## Search over strain along [110] under uniaxial stress for a chosen Drude plasma energy of NbC (rock salt)

The aim was to find the strain along [110] under uniaxial stress at which the Drude plasma energy of NbC (rock salt) reached 7.62 eV, within 0.01 eV. This was determined by calculations with r2SCAN in the unnamed plane-wave code. The runs were restricted to the following settings: -1.2, 0, +1.2 and +2.4 %.

The search began at 0 %, where the calculation gave 7.67 eV. With the result too high and no direction yet known, the next run was placed at -1.2 %. It gave 7.73 eV.

From the last two runs, a linear estimate placed the target at roughly +1.0 %. The nearest setting available was +1.2 %, which gave 7.62 eV. This lay within the tolerance, and no further settings were tried.